Sought is the strain along [110] under uniaxial stress at which Ga4SbAs3 (P-43m) has a density of 5.28 g/cm³, within 0.01 g/cm³. Calculations with PBEsol in GPAW 26.7.0 are used. Results can be obtained at -3, -1.5, 0, +1.5 and +3 % and at no intermediate or additional settings.

Starting at -3 %, the result is 5.41 g/cm³. It is known that stretching a crystal usually lowers its density. With the current value too high, 0 % was therefore chosen next, and 5.32 g/cm³ was obtained.

A linear estimate from the last two runs puts the target near +1.3 %. At +1.5 %, the closest setting available, 5.29 g/cm³ is obtained. Since the target is reached within the tolerance, the search is complete.